The aim is to find the pressure that brings the lattice parameter c of In2CuSnO6 (P-6m2) to 11.341 Å, to within 0.020 Å. Each run is a calculation with r2SCAN in VASP 6.6.1. Calculations are available only at 0, 5, 10 and 20 GPa.

The calculation at 0 GPa, the first in the series, gives 11.562 Å.

So far the value is too high. It is known that pressure usually shortens the lattice parameters, and this points to 5 GPa as the next setting. The calculation there gives 11.448 Å.

Drawing a straight line through the last two results puts the target near 9.7 GPa. The run is made at 10 GPa, the nearest available setting, and gives 11.346 Å.

Since the value is now within the tolerance, no further runs are needed. The search took three runs in all.